The question was which of 14 selenium-doped crystals has a change in volume per atom of 5.21 %, within 0.30 %. I calculated the change in volume per atom one candidate at a time with LDA in the unnamed code.

Here is the distance to the site's neighbours for each candidate, taken from earlier calculations:

```
candidate,crystal structure,defect,mean distance to neighbours (Å)
SrCuSO,Pm,"Se-doped, cell of 32 atoms",2.246
Sr2Cu3Cl2O4,I4/mmm,"Se-doped, cell of 33 atoms",2.918
Cs2Nb2I3Br3,Amm2,"Se-doped, cell of 30 atoms",2.587
BaPtP,P2_13,"Se-doped, cell of 48 atoms",2.528
Ru2PS2Br,P2_1,"Se-doped, cell of 24 atoms",2.437
Zr3Hf3C2N2,Pm,"Se-doped, cell of 30 atoms",2.493
MgSnTeS,R3m,"Se-doped, cell of 52 atoms",2.724
Hg2AsI,R3m,"Se-doped, cell of 28 atoms",2.695
InAs,rock salt,"Se-doped, cell of 32 atoms",2.837
Al3Ga3Sb5As,Cm,"Se-doped, cell of 24 atoms",2.581
Ga4PN3,P-43m,"Se-doped, cell of 32 atoms",2.418
Al2AsP,P3m1,"Se-doped, cell of 48 atoms",2.515
Ga2BP3,Cc,"Se-doped, cell of 36 atoms",2.117
Nb2VWO8,P2/m,"Se-doped, cell of 24 atoms",2.405
```

For selenium-doped crystals, previous results suggest that the distance to the site's neighbours and the change in volume per atom mostly move in opposite directions. Candidates with a larger distance to the site's neighbours should therefore have a smaller change in volume per atom, and I chose on that basis.

First up was Se-doped InAs, with a result of 0.27 %. With the result too low, Se-doped Nb2VWO8 came next because of its smaller distance to the site's neighbours (2.405 Å). It gave 5.07 %. That puts it within the tolerance, so I stopped the search with this crystal.